### Pressure needed for a chosen mean nearest-neighbour distance in LaS (rock salt)

Question: at which pressure does the mean nearest-neighbour distance of LaS (rock salt) come to 2.897 Å, within 0.001 Å? I answer it with PBE+D3 calculations in VASP 6.6.1. Runs are possible at 0, 0.5, 1, 1.5 and 2 GPa only.

Starting point 0.5 GPa. Result: 2.908 Å.

Current result: too high. Because pressure usually brings the atoms closer together, the next setting is 1 GPa. It gives 2.902 Å.

From a straight line through the last two runs: about 1.42 GPa. Next run at 1.5 GPa, the closest I can use. Result: 2.897 Å.

That meets the target of 2.897 Å, and I end the search.